Among 11 films with (010) faces that contain selenium, we look for an ionisation energy of 5.279 eV, allowing a tolerance of 0.060 eV. The ionisation energy is computed with PBEsol in VASP, one candidate at a time. The mean nearest-neighbour distance of each candidate is known from earlier calculations and is listed in the following table.

| candidate | crystal structure | film | mean nearest-neighbour distance (Å) |
|---|---|---|---|
| BaSeO3(010) | P2_1/m | 8.5 Å | 1.90 |
| Bi3SbTe3Se3(010) | Cm | 8.5 Å | 2.74 |
| Zn2SeS(010) | Pmc2_1 | 6.7 Å | 2.33 |
| Cd2SeS(010) | Pmc2_1 | 7.3 Å | 2.54 |
| Pb5Te3Se2(010) | C2/m | 12.6 Å | 2.96 |
| Ru2Te3Se(010) | – | 13 Å, Se at the surface | 2.55 |
| GeSnSb2Te3Se2(010) | Cm | 11.8 Å | 2.71 |
| MgCdSe2(010) | Pmn2_1 | 8.5 Å | 2.56 |
| HfPt2TeSe5(010) | Cm | 7.5 Å | 2.47 |
| KSeCN(010) | Pbcm | 13.4 Å | 1.76 |
| Cd4TeSeS2(010) | Cm | 10.7 Å | 2.55 |

The choice of the next candidate follows a tendency seen in earlier results for films with (010) faces that contain selenium, where a larger mean nearest-neighbour distance mostly goes with a lower ionisation energy. A first calculation for Pb5Te3Se2(010) yields 4.514 eV. This is too low, so a crystal with a smaller mean nearest-neighbour distance comes next: HfPt2TeSe5(010), whose mean nearest-neighbour distance is 2.47 Å. It gives 5.275 eV. This crystal is therefore the one that was sought, and the search ends after two runs.